We want to know at which biaxial strain in the (001) plane the volume per atom of In2SiGeO7 (Cm) comes to 12.07 Å³, allowing 0.01 Å³ either way. PET-MAD-S 1.6+D3(BJ) calculations in UPET will tell us. Keep in mind that runs exist for -2.25, -1.5, -0.75 and 0 % only.

At 0 %, the first calculation gives 12.35 Å³. We move to -0.75 %, since the value so far is too high and stretching a crystal usually gives it more volume. This run gives 12.26 Å³. From a straight line through the last two points, the target should lie near -2.33 %. The closest setting we can use is -2.25 %, and there the result is 12.07 Å³. That is close enough to the target of 12.07 Å³, and we stop after three runs.